**Search over strain along [110] under uniaxial stress for the mean nearest-neighbour distance of KNaPbN2 (P-4m2)**

At which strain along [110] under uniaxial stress does the mean nearest-neighbour distance of KNaPbN2 (P-4m2) reach 2.469 Å, within 0.001 Å? Calculations with PBE in Quantum ESPRESSO answer this. The data set covers -0.75, 0, +0.75 and +1.5 % and no other settings.

Run 1 is at 0 %. The result is 2.466 Å. Because stretching a crystal usually moves its atoms apart, a value that is too low calls for a move to +0.75 %. The run with +0.75 % gives 2.469 Å. The target is met within the tolerance. The search ends after two runs.